### Search over pressure for a target minimum direct gap of La2TeS2 (I4/mmm)

For La2TeS2 (I4/mmm), the pressure was sought at which the minimum direct gap equalled 1.125 eV to within 0.030 eV. The minimum direct gap was calculated with PBE using FLEUR. The atomic positions and cell shapes were taken from an earlier relaxation with PBEsol. No settings other than 0, 2, 4 and 6 GPa could be used for the runs.

A first calculation was carried out at 0 GPa and gave 1.206 eV. Because the opening run sat at an extreme of the range and its result exceeded the target, the search continued from the one side left open. Setting 2 GPa was tried next and yielded 1.077 eV. Although the settings 0 GPa and 2 GPa were neighbours whose results enclosed the target of 1.125 eV, neither result fell within the tolerance. The nearest value, 1.077 eV, came from 2 GPa. A linear estimate between the two put the target at about 1.3 GPa.